We search 8 crystals that contain nickel for a minimum direct gap of 1.121 eV within 0.030 eV, running PW91 in SIESTA on one candidate after another. The crystal structures come from an earlier relaxation with PBEsol.

Each candidate's mean atomic mass is already known and appears below.

\begin{tabular}{lrr}
\hline
candidate & structure & mean atomic mass (u) \\
\hline
VCoNiSi3 & R3m & 42.14 \\
BaV2Ni2O8 & R-3 & 37.28 \\
BaNi2N2O8 & R-3 & 31.59 \\
BaNi2P2O8 & R-3 & 34.20 \\
HfNiSi & half-Heusler & 88.42 \\
Hf2NiPtSn2 & R3m & 141.36 \\
BaNi2Sb2O8 & R-3 & 48.17 \\
BaNi2As2O8 & R-3 & 40.97 \\
\hline
\end{tabular}

The choice draws on earlier results for crystals that contain nickel: where the mean atomic mass is higher, the minimum direct gap is mostly smaller. First, BaNi2P2O8 yields 1.722 eV. Above target. Next comes HfNiSi, with a higher mean atomic mass (88.42 u), and the result is 1.158 eV. That is too high, so the next candidate has a higher mean atomic mass: Hf2NiPtSn2, at 141.36 u. It gives 1.140 eV. The result lies within the tolerance, so this is the crystal we look for, found after three runs.